We want the share of In replaced by Ga at which the lattice parameter a of ScInN2 (P4/mmm) reaches 3.132 Å, within 0.006 Å. MACE-MPA-0 calculations in MACE answer this. Only a fixed set of settings is available: 0, 33.3, 66.7 and 100 %.

Run one uses 66.7 % and yields 3.171 Å. The value is too high. One run does not show which way to go, so we try 33.3 %. It gives 3.212 Å.

Fit a straight line to the last two points. It predicts the target at about 98 %. At 100 %, the nearest setting, we obtain 3.129 Å. This meets the target of 3.132 Å. The search ends.

The table lists every run above in the order it was made.

```
share replaced (%)  a (Å)
66.7                3.171
33.3                3.212
100                 3.129
```